The task: find the share of Mg replaced by Zn that gives MgTe (NiAs type) a lattice parameter c of 6.6036 Å, within 0.0050 Å. We calculate with LDA in CP2K. Only a fixed set of settings is available: 0, 16.7, 50, 83.3 and 100 %.

Run one uses 0 % and yields 6.8462 Å. The first run used a setting at one end of the range and gave a value that is too high. Only settings on one side remain. The next run therefore uses 16.7 %, which gives 6.7713 Å. A straight line through the last two runs reaches the target at about 54 %. The nearest available setting is 50 %. It gives 6.6119 Å. One step more in the same direction: 83.3 %. The result is 6.6004 Å. That is close enough to 6.6036 Å, and we stop here after four runs. To hit 6.6036 Å exactly, the setting would be about 74.0 %, by interpolation between the runs.